# Thickness of a film with (11-20) faces as a means of setting the mean nearest-neighbour distance of Al2PN (P3m1)

The following runs, performed with MACE-MPA-0 in MACE 0.3.16, seek the thickness of a film with (11-20) faces that brings the mean nearest-neighbour distance of Al2PN (P3m1) to 2.0003 Å, with a tolerance of 0.0020 Å. Calculations are available only at the following settings: 5.2, 8.7, 12.2 and 15.7 Å.

A first calculation at 8.7 Å returns 1.9844 Å. The value is too low, and one run alone does not indicate how the setting should change. A second calculation at 12.2 Å yields 1.9937 Å. The last step moved the value in the right direction but not far enough, so the next run is made further on, at 15.7 Å. It gives 1.9994 Å. This is close enough to the target of 2.0003 Å to satisfy the tolerance. The search therefore ends, having required three runs.